### Search among crystals of space group P-6m2 for a prescribed mean nearest-neighbour distance

Among 8 crystals of space group P-6m2, a crystal with a mean nearest-neighbour distance of 3.077 Å, within 0.040 Å, was sought. The mean nearest-neighbour distance was calculated for one candidate at a time with PBEsol in SIESTA 5.4.2. Known values of the mean atomic mass for the candidates are as follows.

\begin{tabular}{lr}
\hline
candidate & mean atomic mass (u) \\
\hline
ScInN2 & 47 \\
Y2BrNF2 & 52 \\
In6CS & 92 \\
RbSn2AsBr2 & 93 \\
NbRuN2 & 55 \\
TaSiC2 & 58 \\
Ni6WMo & 79 \\
Ca2Cu2AsP & 52 \\
\hline
\end{tabular}

Within crystals of space group P-6m2, earlier results link a higher mean atomic mass to a larger mean nearest-neighbour distance in most cases. The candidates were chosen on this basis.

The search starts with NbRuN2, which gives 2.170 Å. The result is too low. The next candidate, RbSn2AsBr2, has a higher mean atomic mass (93 u) and gives 3.128 Å. Linear estimate: a mean atomic mass of about 91 u. Nearest remaining candidate: In6CS, with 92 u. Result: 2.509 Å. The search was stopped after three runs. According to the results so far and the rule used to select candidates, the sought crystal should have a mean atomic mass in the range 92 u to 93 u. No untried candidate lies in this range, and the closest value obtained was 3.128 Å, for RbSn2AsBr2.